## Finding the strain along [0001] under uniaxial stress that sets the volume per atom of LuYAl2O6 (P-3m1)

The task is to find the strain along [0001] under uniaxial stress at which LuYAl2O6 (P-3m1) has a volume per atom of 11.573 Å³, within 0.005 Å³. Each trial is an r2SCAN calculation in VASP. Only the settings 0, +1.2, +2.4 and +3.6 % can be computed. Intermediate values are not available.

The first run, at 0 %, gives 11.542 Å³. Our value is too low at this stage. Since stretching a crystal usually gives it more volume, the next setting to try is +1.2 %, and it gives 11.575 Å³. This lies within the tolerance, so we are finished after two runs. To hit 11.573 Å³ exactly, interpolation between the runs points to a setting of about +1.13 %.